# Finding the biaxial strain in the (111) plane at which ZrNi5 (F-43m) reaches a target mean nearest-neighbour distance

To answer at which biaxial strain in the (111) plane the mean nearest-neighbour distance of ZrNi5 (F-43m) reaches 2.4623 Å within 0.0020 Å, runs with PBE in VASP 6.6.1 are carried out. Only the settings -2.4, -1.6, -0.8 and 0 % were available for the runs.

First, -2.4 % is tried, giving 2.4484 Å.

It is known that stretching a crystal usually moves its atoms apart. With the present value too low, the next run therefore uses -1.6 %, which yields 2.4635 Å. This is within the tolerance, so the search ends here.